Which share of Ga replaced by Al brings the Grüneisen parameter of GaAs (zinc blende) to 0.50, give or take 0.01? The calculations below, done with PET-OMAD-S in UPET 0.3.1, settle it. The available runs are at 0, 25, 50, 75 and 100 %, and computing at any other setting was not possible.

Starting at 50 %, the result is 0.59. That is too high, and one run doesn't show which way to go, so the second run is at 75 %. It gives 0.55. That moved the right way but not far enough, so the next run is at 100 %, further on. It gives 0.50. That matches 0.50 within tolerance, so the search is done.